The task is to find, among 10 zinc vacancies, a crystal with a defect formation energy of 5.18 eV. The tolerance is 0.10 eV. The calculations use MACE-MPA-0 in MACE 0.3.16, one candidate at a time.

We already have the outward shift of the neighbours of each candidate from earlier calculations. The values are as follows.

| candidate | crystal structure | defect | mean outward shift of neighbours (Å) |
|---|---|---|---|
| ZnTe | wurtzite | Zn vacancy, cell of 35 atoms | −0.129 |
| Zn5Cd2O7 | R3m | Zn vacancy (site 2 of 5), cell of 41 atoms | 0.300 |
| Zn2Ni2SbAs | P4mm | Zn vacancy, cell of 23 atoms | −0.094 |
| Zn2SnO4 | spinel | Zn vacancy, cell of 27 atoms | 0.147 |
| Mg2ZnO3 | Cc | Zn vacancy, cell of 35 atoms | 0.217 |
| ZnSiO3 | C2/m | Zn vacancy, cell of 29 atoms | 0.130 |
| Zn3BeSeS3 | P3m1 | Zn vacancy (site 2 of 3), cell of 31 atoms | −0.071 |
| ZnCdSnO4 | Imma | Zn vacancy, cell of 27 atoms | 0.140 |
| Zn2CdO3 | P6_3mc | Zn vacancy (site 1 of 2), cell of 47 atoms | 0.206 |
| TiVZn6 | P4/mmm | Zn vacancy (next to 2 Ti, 2 V and 8 Zn), cell of 31 atoms | −0.016 |

Earlier results for zinc vacancies help here. In them, outward shift of the neighbours and defect formation energy mostly increase together. The choice of candidate follows from this. First, the Zn vacancy in Mg2ZnO3 is calculated. Its defect formation energy is 4.50 eV. The value lies below the target. So the next candidate should have a larger outward shift of the neighbours. We take the Zn vacancy in Zn5Cd2O7, whose outward shift of the neighbours is 0.300 Å. The result is 5.15 eV. This is within the tolerance of the target. This crystal is the one we were looking for.